I look for the thickness of a film with (001) faces that gives NaF (rock salt) a minimum direct gap of 5.501 eV, within 0.008 eV. Method: PBE, run in GPAW. My choice is limited to 4.7, 7, 9.4 and 11.7 Å.

First run, at 9.4 Å: 5.630 eV. The result is too high. With only one point I do not know which way to move, so I run 7 Å: 5.575 eV. Right way, too small a step. I try 4.7 Å, which gives 5.500 eV. That is within the tolerance, so I stop here.